**Finding the biaxial strain in the (001) plane that gives HfNiGe (half-Heusler) a chosen minimum direct gap**

I want to find the biaxial strain in the (001) plane at which HfNiGe (half-Heusler) has a minimum direct gap of 0.97 eV, within 0.01 eV. For this I use PBEsol in VASP 6.6.1. Runs are possible at -3.6, -2.4, -1.2 and 0 %, and at no other settings.

Starting at -2.4 %, I find 1.06 eV.

That is too high, and a single run does not tell me which way to go, so I try 0 % next. This gives 1.20 eV.

If the value changed linearly, the target would be reached at about -3.9 %. The closest available setting is -3.6 %. It gives 0.97 eV.

That is within the tolerance, so I stop here.